The strain along [001] under uniaxial stress at which W7Mo (P-4m2) reaches a given density

We seek the strain along [001] under uniaxial stress at which W7Mo (P-4m2) has a density of 17.52 g/cm³, to within 0.02 g/cm³, and determine it with PBE calculations in GPAW. For this question the available settings are -1.6, -0.8, 0, +0.8 and +1.6 %, and the answer must be drawn from among them.

Starting at +1.6 %, we find 17.43 g/cm³. The value so far is too low. Since stretching a crystal usually lowers its density, the next setting lies on the side that corrects this, and it is +0.8 %. It gives 17.51 g/cm³. This is close enough to the target, and no further run is needed.